The question was at which strain along [001] under uniaxial stress the volume per atom of Si4Ge3C (Pm) would be 19.076 Å³, with a tolerance of 0.020 Å³. It was answered by runs with PBE in GPAW 26.7.0. Only the settings 0, +1.2, +2.4 and +3.6 % were open to calculation.

The first run, at 0 %, gave 18.919 Å³. The result up to this point was too low. Because stretching a crystal usually gives it more volume, the setting was changed to +2.4 %. This gave 19.243 Å³. A linear estimate from the last two runs gave about +1.2 %, and the calculation was therefore made at +1.2 %, the nearest setting, yielding 19.079 Å³. The target of 19.076 Å³ was thereby met within the tolerance, and the search ended after three runs.